Finding the biaxial strain in the (0001) plane that gives ZnSiN2 (R-3m) a wanted in-plane stress

The question is which biaxial strain in the (0001) plane gives ZnSiN2 (R-3m) an in-plane stress of -5.8 GPa, allowing a deviation of 1.0 GPa. I answer it with Quantum ESPRESSO, at the PBEsol level. For this question I am restricted to runs at -1.6, -0.8, +0.8 and +1.6 %.

At -1.6 % the result is -10.9 GPa. Because more stretching needs more tensile stress, a value that is too low tells me which side to search. I choose -0.8 % and obtain -5.3 GPa. This meets the target of -5.8 GPa within the tolerance, so no further run is needed. Interpolation between the runs puts exactly -5.8 GPa at about -0.871 %.